Finding the biaxial strain in the (0001) plane that gives C (R-3m) a chosen in-plane stress

The aim here is an in-plane stress of 19.1 GPa for C (R-3m), to within 2.0 GPa, by adjusting the biaxial strain in the (0001) plane. Each trial is a calculation with LDA in CP2K. Only the following settings can be computed: -1.6, -0.8, +0.8 and +1.6 %.

A first calculation at +0.8 % yields 9.7 GPa.
With the current result too low, physics offers a clear hint: more stretching needs more tensile stress. Following that hint, the search moves to +1.6 %, which gives 18.6 GPa.
That result lies within the tolerance, and the search ends here, after two runs.